**Adjusting the biaxial strain in the (0001) plane to set the maximum atomic spin moment of VSn2Te3Se3 (P3m1)**

Calculations with PBE+D3(BJ) in VASP were made to find at which biaxial strain in the (0001) plane the maximum atomic spin moment of VSn2Te3Se3 (P3m1) would come to 1.56 μB, with a tolerance of 0.01 μB. Calculations could be performed at -1.6, -0.8, 0, +0.8 and +1.6 %, and at these settings alone.

At 0 %, the first calculation yielded 1.53 μB. As the result lay below the target and the direction was not yet known, a second run was made at -0.8 %. This gave 1.50 μB. The last two runs, joined by a straight line, pointed to about +0.80 %. The next run was therefore made at +0.8 %, the nearest setting available, and gave 1.56 μB. The result was therefore close enough to the target of 1.56 μB, and no further runs were made.